At what strain along [010] under uniaxial stress does the density of MgSn5O6 (Cm) reach 5.266 g/cm³, within 0.005 g/cm³? Calculations with PBE in VASP 6.6.1 are used to answer this. The available settings are limited to 0, +0.8, +1.6 and +2.4 %.

At +1.6 %, the first run yields 5.201 g/cm³. The value so far is too low. Since stretching a crystal usually lowers its density, the next setting is 0 %, which gives 5.263 g/cm³. This meets the target of 5.266 g/cm³ within the tolerance, and no further runs are needed.